Which pressure gives KScRu2O6 (P4/mmm) a volume per atom of 11.31 Å³, within 0.03 Å³, is the question here, and calculations with vdW-DF-cx in SIESTA settle it. Runs are available at 0, 3, 6 and 12 GPa and at no other settings.

A first run at 12 GPa returns 10.89 Å³.

The search now has a value that is too low. Because pressure lowers the volume per atom, it turns to 3 GPa, and this run produces 11.32 Å³. This meets the target of 11.31 Å³ within the tolerance, so no further runs are needed.